**Tuning the mean nearest-neighbour distance of SiC (wurtzite) through the biaxial strain in the (0001) plane**

At which biaxial strain in the (0001) plane does the mean nearest-neighbour distance of SiC (wurtzite) come to 1.896 Å, within 0.001 Å? This is answered with calculations using r2SCAN in GPAW 26.7.0. At settings other than -0.75, 0, +0.75 and +1.5 %, no runs could be done.

Starting at 0 % gives a value of 1.886 Å. Up to this point the value was too low. It is known that stretching a crystal usually moves its atoms apart, so the search moved to +1.5 % and obtained 1.903 Å.

A straight line through the last two runs reaches the target at about +0.88 %. The nearest available setting is +0.75 %, which gives 1.897 Å. The difference from the target is within the tolerance, and the search was complete after three runs.